# Formation energy of crystals that contain magnesium: locating a target value

Search among 15 crystals that contain magnesium for a formation energy of -0.70 eV/atom, within 0.10 eV/atom. Each candidate is calculated separately with r2SCAN, using VASP.

The following table lists the mean nearest-neighbour distance of each candidate, known from earlier calculations.

```
candidate	structure	mean nearest-neighbour distance (Å)
BaMgGe	half-Heusler	3.1832
Na2MgSiO4	C222_1	1.8372
Mg2TiSiO6	Cm	1.7747
Mg3SeO2	P-3m1	2.2835
Y2Mg3Ag5	Amm2	2.7503
LaMgGe	I4_1md	2.8598
CaMg2CdS4	Cm	2.4897
MgZnCd2S4	R3m	2.4289
MgCdMo2O8	P2	1.8731
Mg5Zn2Se7	Immm	2.6970
Mg3Zn5Se8	Pm	2.4755
Mg3Zn2Cd4Se9	Cm	2.5306
MgGeP2	I-42d	2.3823
MgSc4ZnO8	F-43m	2.0506
Mg2Bi	P6/mmm	3.0976
```

In earlier results for crystals that contain magnesium, the mean nearest-neighbour distance and the formation energy mostly rise together: a larger mean nearest-neighbour distance, a higher formation energy. This trend guides the search among the candidates.

The first candidate is MgCdMo2O8. Its formation energy comes out at -2.23 eV/atom. Too low, so a larger mean nearest-neighbour distance is chosen: Mg3Zn5Se8, at 2.4755 Å. Result: -1.07 eV/atom. The linear estimate from the last two results is a mean nearest-neighbour distance of about 2.6676 Å. The closest remaining candidate is Mg5Zn2Se7, at 2.6970 Å, which gives -1.18 eV/atom. Contrary to the rule of thumb, Mg5Zn2Se7 lies further from the target. Hence the mean nearest-neighbour distance does not decide alone, and the search goes on. To raise the result, LaMgGe is taken next, with a larger mean nearest-neighbour distance of 2.8598 Å. It gives -0.65 eV/atom. This is the crystal that was looked for. The search took four runs.